Which of 10 crystals of space group Amm2 that contain phosphorus has a minimum direct gap of 0.72 eV, within 0.05 eV? The minimum direct gap was calculated for one candidate at a time with PBE in Quantum ESPRESSO 7.5. For each candidate, the mean nearest-neighbour distance has already been calculated. These values are collected below.

\begin{tabular}{lr}
\hline
candidate & mean nearest-neighbour distance (Å) \\
\hline
Ga4As3P & 2.4398 \\
Al4SbP3 & 2.4227 \\
Al2Ga2AsP3 & 2.3929 \\
Li5PS4Cl2 & 2.2381 \\
Ga3InAsP3 & 2.4156 \\
Al4As3P & 2.4364 \\
AlGa3Sb2P2 & 2.4899 \\
K4Li2AsP & 2.8983 \\
Al4AsP3 & 2.3950 \\
AlIn3SbP3 & 2.5193 \\
\hline
\end{tabular}

For crystals of space group Amm2 that contain phosphorus, earlier results indicate that the minimum direct gap is mostly smaller where the mean nearest-neighbour distance is larger. The choice of candidates follows this tendency.

For Ga4As3P, the first candidate, the calculated minimum direct gap is 0.43 eV. To raise the result, a candidate with a smaller mean nearest-neighbour distance is needed. Al2Ga2AsP3, at 2.3929 Å, gives 1.41 eV. The last two results define a straight line. It reaches the target at a mean nearest-neighbour distance of about 2.4259 Å. Among those left, Al4SbP3 is closest, at 2.4227 Å, and gives 0.56 eV. As the result falls short of the target, the search moves to a smaller mean nearest-neighbour distance. The next candidate, Al4AsP3 (2.3950 Å), yields 1.47 eV. The next candidate is Ga3InAsP3, selected for its larger mean nearest-neighbour distance of 2.4156 Å, since the previous value was too high. Its result is 0.69 eV. Since the value is within the tolerance, this crystal is identified as the one sought, and no further candidates need to be examined.